Search of crystals that contain arsenic for a target volume per atom

Objective: identify which of 11 crystals that contain arsenic has a volume per atom of 20.98 Å³, within 0.40 Å³. The volume per atom is calculated with PET-MAD-S 1.6 in UPET, one candidate at a time. Known mean atomic mass for all candidates:

```json
[
  {"candidate": "AgSn2As2 (R-3m)", "mean atomic mass (u)": 99.0},
  {"candidate": "K2SnAs2 (Ibam)", "mean atomic mass (u)": 69.3},
  {"candidate": "Ca4As2O (I4/mmm)", "mean atomic mass (u)": 46.6},
  {"candidate": "In3TlAs3P (Amm2)", "mean atomic mass (u)": 100.6},
  {"candidate": "Zr2As2S (P6_3/mmc)", "mean atomic mass (u)": 72.9},
  {"candidate": "Ga5AsPN3 (Cm)", "mean atomic mass (u)": 49.7},
  {"candidate": "AlGa3AsP3 (P3m1)", "mean atomic mass (u)": 50.5},
  {"candidate": "Al4AsP3 (Cm)", "mean atomic mass (u)": 34.5},
  {"candidate": "AlIn4As4P (R3m)", "mean atomic mass (u)": 81.7},
  {"candidate": "AlIn2Sb2As (Imm2)", "mean atomic mass (u)": 95.8},
  {"candidate": "Al5In2As5P2 (R3m)", "mean atomic mass (u)": 57.2}
]
```

Among crystals that contain arsenic, mean atomic mass and volume per atom mostly rise together in earlier results: a higher mean atomic mass goes with a larger volume per atom. The search uses this.

1. Zr2As2S is calculated first. Its volume per atom is 22.19 Å³.
2. The last value is too high. Moving to a lower mean atomic mass, the next candidate is K2SnAs2, with 69.3 u. It gives 34.10 Å³.
3. The result for K2SnAs2 moved away from the target, contrary to the rule of thumb. The mean atomic mass is therefore not the only factor. The search continues. To bring the value down, a crystal with a lower mean atomic mass is taken: Al4AsP3, at 34.5 u. Its result is 21.09 Å³.

This is the crystal sought, and the search ends.